In this example we ask at which strain along [0001] under uniaxial stress the density of LuAuSi (P-6m2) reaches 11.48 g/cm³, within 0.01 g/cm³. We answer the question with calculations using PET-OMat-S in UPET 0.3.1. Only the settings 0, +0.75, +1.5 and +2.25 % are available for the calculations.

Our starting point is 0 %, which gives 11.52 g/cm³. Our result is too high, and we use what is known to decide the next step. As stretching a crystal usually lowers its density, the appropriate setting is +0.75 %. With it we obtain 11.48 g/cm³. The value agrees with the target of 11.48 g/cm³ within the tolerance, which concludes the search after two runs.